Finding the biaxial strain in the (10-10) plane that gives Al2O3 (R-3c) the minimum direct gap we want

Suppose we want the minimum direct gap of Al2O3 (R-3c) to be 6.126 eV, give or take 0.030 eV. What biaxial strain in the (10-10) plane is needed? Calculations with PBE+D4, using CP2K, will tell us. Note for beginners: the structures were not relaxed with the same method. That step was done beforehand with PBEsol. Each calculation has to use one of the settings listed here: 0, +0.75, +1.5 and +2.25 %.

Our first calculation is at +0.75 %. The result is 5.965 eV. This is below the target. To see which way to move, we need a second run, so we try 0 % and get 6.118 eV. The result is close enough to the target value of 6.126 eV, so no further runs are needed.